# A screen of crystals that contain hafnium for a chosen elastic constant C11

To find a crystal with an elastic constant C11 of 434.89 GPa (tolerance 8.00 GPa) among 13 crystals that contain hafnium, we calculated candidates individually with PET-OMAD-S in UPET.

Earlier calculations provide the formation energy for every candidate, as given below.

```
candidate	structure	formation energy (eV/atom)
HfTi2C3	I4/mmm	-0.90
HfTiN2	P4/nmm	-1.93
ZrHfN2	R-3m	-1.97
HfTi3N4	Pm-3m	-1.93
Zr2HfTaN4	P3m1	-1.78
HfMoN	I-4m2	-0.91
ZrHf2Nb2N5	R3m	-1.64
Hf3WCN3	P4mm	-1.27
HfAlTlBi2	P-4m2	0.14
Hf3CN2	I4/mmm	-1.69
HfGeN2	P4/mmm	-0.72
Hf2TiN3	I4/mmm	-1.93
Hf2AsC	R-3m	-0.99
```

Guided by earlier results for crystals that contain hafnium, candidates were chosen on the basis that a higher formation energy mostly goes with a lower elastic constant C11 among them. The first candidate, Zr2HfTaN4, gives an elastic constant C11 of 460.05 GPa. With the value above the target, we turned to ZrHf2Nb2N5, whose formation energy is higher at −1.64 eV/atom, giving 436.23 GPa. With this result within the tolerance, the crystal meets the target of 434.89 GPa, and no further candidates were examined.